This brief records a search among 12 crystals that contain lutetium for a mean nearest-neighbour distance of 1.71 Å (tolerance 0.04 Å). Each candidate is calculated in turn with the unnamed code at the r2SCAN+rVV10 level. Known values of mean atomic mass for the candidates are listed in the following table.

```
candidate            mean atomic mass (u)
La3LuO6 (Cm)                           69
LuMnRh2 (Heusler)                     109
Lu3ScAu4Sn4 (P-43m)                   153
LuScAu2Sn2 (P-4m2)                    142
LuMg3 (Cu3Au type)                     62
LuYNi2Sb2 (P-4m2)                     104
LuPbAsI2 (P-6m2)                      142
LaLuZr2O7 (Imma)                       55
LaLuGa2O6 (I-42m)                      55
LuNbO4 (C2/m)                          55
LuSc3Au4Sn4 (P-43m)                   131
Lu2Si2O7 (C2/m)                        47
```

Previous calculations on crystals that contain lutetium show that a larger mean nearest-neighbour distance is mostly found together with a higher mean atomic mass. The next candidate is chosen with this in mind.

The first result, for LuYNi2Sb2, is 2.70 Å.

The value lies above the target. Moving to a lower mean atomic mass, the next choice is Lu2Si2O7 (mean atomic mass: 47 u), with the result 1.73 Å.

This is the crystal that was sought, and the search ends here.